### A crystal with a set Fermi velocity, sought among crystals of two elements

We look among 14 crystals of two elements for one with a Fermi velocity of 3.2 ×10⁵ m/s, within 0.4 ×10⁵ m/s. The candidates are calculated one after the other with LDA, using GPAW 26.7.0. Each candidate's mean nearest-neighbour distance, known from earlier work of this kind, is given in the table that follows.

| candidate | structure | mean nearest-neighbour distance (Å) |
|---|---|---|
| Al3Ag | Cu3Au type | 2.83 |
| MnAu | CsCl type | 2.69 |
| Ca2O | R-3m | 2.40 |
| AlMo2 | fluorite | 2.54 |
| LuHg | CsCl type | 3.07 |
| HfP | NiAs type | 2.60 |
| TiAs | NiAs type | 2.56 |
| MoSi2 | fluorite | 2.50 |
| PtBi2 | CdI2 type | 2.74 |
| Ag3Sn | P-6m2 | 2.84 |
| SnPb3 | P3m1 | 2.89 |
| TaAl | P4/mmm | 2.78 |
| FeW3 | R-3m | 2.64 |
| GeSn | rock salt | 2.82 |

Since earlier results for crystals of two elements show the Fermi velocity mostly to be higher when the mean nearest-neighbour distance is larger, the candidates are chosen with this in mind.

For the first candidate, FeW3, the Fermi velocity comes out at 4.5 ×10⁵ m/s.

The result is above the target. We therefore move to a smaller mean nearest-neighbour distance and take TiAs (2.56 Å), which gives 3.1 ×10⁵ m/s.

This crystal meets the requirement, and the search is complete.